## Progress report: pressure and the band gap of Ba2ZrTiO6 (P4/mmm)

The question for Ba2ZrTiO6 (P4/mmm) is at which pressure its band gap reaches 1.807 eV, within 0.005 eV. I am answering it with rev-vdW-DF2 calculations in CP2K 2026.2. My runs are restricted to 0, 2, 4, 6 and 8 GPa.

At 0 GPa I get 1.754 eV. First run: extreme setting, value too low. Remaining settings lie on one side. Run at 2 GPa gives 1.781 eV.

The linear estimate from the last two runs is about 3.9 GPa. At 4 GPa, the nearest setting I can use, the result is 1.806 eV. This result lies within the tolerance, and I ended the search at this point.